Problem: which of 9 crystals of space group P4/mmm has a shear modulus of 114 GPa, within 4 GPa? We calculate the shear modulus one candidate at a time, with LDA in VASP 6.6.1.

Earlier calculations provide one number per candidate, the volume per atom. The table shows them.

```
candidate	volume per atom (Å³)
ScAlN2	9.7
Mg4SiGe	20.6
Ba3ZrHf2O9	14.1
SrNbTeO2	18.8
ScGaN2	10.2
NbAlRu2	14.1
FeCo2Ni	10.1
Al2CoRu	12.0
ScInN2	11.7
```

Earlier results for crystals of space group P4/mmm show a trend. Those with a larger volume per atom mostly have a lower shear modulus. We use this to guide the choice.

Step 1: calculate Al2CoRu. The result is 121 GPa.

The last result lies above the target. We pick Ba3ZrHf2O9, since its volume per atom of 14.1 Å³ is larger. Its result is 111 GPa.

That is close enough to 114 GPa. This crystal is our answer.